Among 10 crystals that contain titanium, we seek one whose density of states near the Fermi level is 1.31 states/eV per atom, to within 0.05 states/eV per atom. Runs in GPAW with PBE give the density of states near the Fermi level candidate by candidate.

Earlier calculations supply the volumes per atom listed here for all candidates.

| candidate | structure | volume per atom (Å³) |
|---|---|---|
| Sr2TiTaO6 | P4/mmm | 12.9 |
| TiNbMo | I4mm | 16.8 |
| Ti4CS | I-4m2 | 15.5 |
| HfTi2TaSi4 | Pmmm | 15.8 |
| Ti7Nb2 | P-6m2 | 17.4 |
| TiGa5Co | P4/mmm | 15.6 |
| Ba2TiMoO6 | Fm-3m | 13.3 |
| HfTi | Cmmm | 19.9 |
| Ti2InC | P6_3/mmc | 15.2 |
| TiV2C3 | P-3m1 | 9.4 |

In crystals that contain titanium, a larger volume per atom usually comes with a higher density of states near the Fermi level, according to earlier results. The search relies on this.

1. We start with TiV2C3. Its density of states near the Fermi level comes out as 0.45 states/eV per atom.
2. That is too low, so the next candidate has a larger volume per atom: Ba2TiMoO6, at 13.3 Å³. It gives 0.36 states/eV per atom.
3. The result for Ba2TiMoO6 moves away from the target, against the rule of thumb, so the volume per atom does not decide everything. Since the value is too low, we choose Ti7Nb2, whose volume per atom is larger at 17.4 Å³. Its result is 1.30 states/eV per atom.

This crystal is the one the search looks for, and the search ends after three runs.